**Which of the crystals that contain bismuth has the wanted mean nearest-neighbour distance**

There are 10 crystals that contain bismuth to choose from. We want one whose mean nearest-neighbour distance is 2.7023 Å, to within 0.0400 Å. The mean nearest-neighbour distance is calculated for each candidate in turn, with UPET 0.3.1 at the PET-OMat-S level.

For all candidates, the mean atomic mass is known in advance:

```
candidate              mean atomic mass (u)
Sr2AgAuBi2 (P-6m2)                      150
Sc2GaBBi4 (P3m1)                        126
YCr2BiO6 (R3)                            50
ZnBi2 (I4/mmm)                          161
LaAl2BiO6 (Fm-3m)                        50
GeBi2Te3Se (Imm2)                       136
Fe2NiBi3S8 (R3m)                         75
InBiO3 (R32)                             74
AlRuBi2O6 (Fm-3m)                        64
ErNiBi (half-Heusler)                   145
```

In earlier results for crystals that contain bismuth, candidates whose mean atomic mass is higher mostly have a mean nearest-neighbour distance that is larger. We rely on this when choosing.

1. The search begins with ZnBi2, which gives 3.0733 Å.
2. Too high. We move to a lower mean atomic mass and try Sc2GaBBi4 (126 u). The result is 2.6915 Å.

We have our crystal. Sc2GaBBi4 yields 2.6915 Å, within range of 2.7023 Å, after two runs.